At which strain along [001] under uniaxial stress does In2AsP (P-4m2) have a mean nearest-neighbour distance of 2.5759 Å, within 0.0006 Å? This is determined with PET-OMAD-S calculations in UPET. Permitted settings for the runs are 0, +1.5, +3 and +4.5 %. Intermediate values are not available.

A first calculation at +1.5 % yields 2.5797 Å.

Stretching a crystal usually moves its atoms apart. As the value is too high, 0 % is the next setting to try. It gives 2.5762 Å. With this result inside the tolerance, the search ends. It took two runs.